At which biaxial strain in the (001) plane does the volume per atom of SiGe3O8 (Cmmm) come to 9.39 Å³, within 0.02 Å³? Calculations with rigid-ion Morse in LAMMPS answer this. Runs are available only at the following settings: 0, +1, +2 and +3 %.

The first run, at 0 %, gives 9.14 Å³. The value so far is too low. Since stretching a crystal usually gives it more volume, the next setting to try is +2 %, and it gives 9.39 Å³. That falls within the tolerance, which completes the search in two runs.